This search covers 16 crystals that contain molybdenum. The goal is a maximum zone-centre phonon frequency without LO shift of 798.04 cm⁻¹, within 30.00 cm⁻¹. Candidates are calculated one at a time with PET-OMat-S in UPET.

The mean nearest-neighbour distance of each candidate was calculated earlier. The next table gives these values.

| candidate | structure | mean nearest-neighbour distance (Å) |
|---|---|---|
| TaAlMoC | P6_3mc | 2.30 |
| WMo2N3 | P6_3/mmc | 2.18 |
| HfTi2MoO8 | P2 | 1.96 |
| TaMo2 | I4/mmm | 2.76 |
| Nb3Mo2N5 | C2/m | 2.15 |
| W2MoO9 | P4/mmm | 1.92 |
| Zr2TiMoN2 | Amm2 | 2.13 |
| AlRu2Mo3 | P4/mmm | 2.72 |
| TaMo3N4 | R-3m | 2.17 |
| Hf3MoSi4 | Pm | 2.56 |
| NbWMoSi6 | I4mm | 2.63 |
| HfVMoC2 | R3m | 2.13 |
| Hf2TiMoN4 | I4/mmm | 2.18 |
| ZrW2Mo | P2/m | 2.77 |
| Na2Cu2MoO6 | C2/m | 2.01 |
| TaMoB4 | P-6m2 | 1.95 |

Among crystals that contain molybdenum, a larger mean nearest-neighbour distance mostly goes with a lower maximum zone-centre phonon frequency without LO shift. This is known from earlier results. It guides the choice of candidates.

1. First comes HfVMoC2. The calculated maximum zone-centre phonon frequency without LO shift is 651.34 cm⁻¹.
2. We are below the target. Next is W2MoO9, with a smaller mean nearest-neighbour distance of 1.92 Å. Its result is 945.44 cm⁻¹.
3. The last two results give a linear estimate. The target should lie at a mean nearest-neighbour distance of about 2.03 Å. Among those left, Na2Cu2MoO6 is closest at 2.01 Å. It yields 707.35 cm⁻¹.
4. A straight line through the last two results puts the target at a mean nearest-neighbour distance of about 1.98 Å. Of the remaining candidates, HfTi2MoO8 comes nearest, with 1.96 Å. It gives 777.73 cm⁻¹.

The tolerance is met. We have found the crystal we were looking for.